The goal is a mean nearest-neighbour distance of 2.12 Å for Mn3Co2O5 (R-3m), within 0.01 Å. We vary the biaxial strain in the (11-20) plane and calculate each setting with rigid-ion Morse in LAMMPS 22 Jul 2025. We pick the answer from -2.25, -1.5, -0.75 and 0 %, because those are the only settings we can run.

We begin with -1.5 %, which gives 2.14 Å. The current value is too high. Physics tells us that stretching a crystal usually moves its atoms apart. On that basis we pick -2.25 % next and get 2.12 Å. This lies within the tolerance, so the search stops here after two runs.